Searching crystals of space group Pm that contain nitrogen for a wanted band gap

Which of these 9 crystals of space group Pm that contain nitrogen has a band gap of 1.36 eV, within 0.05 eV? I calculated the band gap one candidate at a time with rSCAN in VASP 6.6.1. The table lists the mean nearest-neighbour distance of each candidate, known from previous calculations.

```
candidate,mean nearest-neighbour distance (Å)
Ga3In2Sb3N8,2.003
AlGaIn2N4,1.962
ScAlGa2N4,1.930
ScAlGaInN4,1.956
Al2GaInN4,1.918
ScAlIn2N4,2.005
YGaIn2N4,2.071
Al3Ga3In2N8,1.929
ScGaIn2N4,2.039
```

Earlier results for crystals of space group Pm that contain nitrogen show that those with a larger mean nearest-neighbour distance mostly have a smaller band gap. That guides which candidate to try.

The first run is for Al3Ga3In2N8: 1.50 eV. Too high. Going to a larger mean nearest-neighbour distance, I picked ScAlGa2N4 (1.930 Å), which gives 3.24 eV. Against the rule of thumb, ScAlGa2N4 moved away from the target. Mean nearest-neighbour distance is a guide, not the whole story. Since the result lies above the target, the next candidate should have a larger mean nearest-neighbour distance. The choice is ScGaIn2N4 (2.039 Å), giving 1.35 eV. That is the one. Finished after three runs.